This search aims to identify, among 10 crystals of three elements, one whose effective electron mass equals 1.83 mₑ within 0.03 mₑ. The effective electron mass of each candidate is computed individually with AM05 in Quantum ESPRESSO. Structural relaxation had been performed separately, with PBEsol, before the values reported here were computed.

The following table gives, for each candidate, the band gap taken from earlier calculations.

| candidate | structure | band gap (eV) |
|---|---|---|
| Hf2GeO6 | C2 | 4.18 |
| AlInS3 | P6_3/mmc | 1.13 |
| LuYO3 | I4/mcm | 2.54 |
| NaLi5As2 | P3m1 | 0.78 |
| Sc2InN3 | P3m1 | 1.71 |
| CaCO3 | R-3c | 5.05 |
| GaInO3 | R3c | 1.67 |
| NaLi5P2 | P3m1 | 0.86 |
| AsP2N5 | Cm | 2.41 |
| Mg3Se2S | I-4m2 | 2.77 |

In earlier results for crystals of three elements, the effective electron masses and band gaps mostly rise together: a larger band gap goes with a larger effective electron mass. The search draws on this.

1. For Hf2GeO6, the first candidate, the result is 0.59 mₑ.
2. Since the value falls short of the target, the next candidate should have a larger band gap. The calculation for CaCO3, whose band gap is 5.05 eV, gives 1.82 mₑ.

The crystal thus meets the target of 1.83 mₑ, and the search concludes.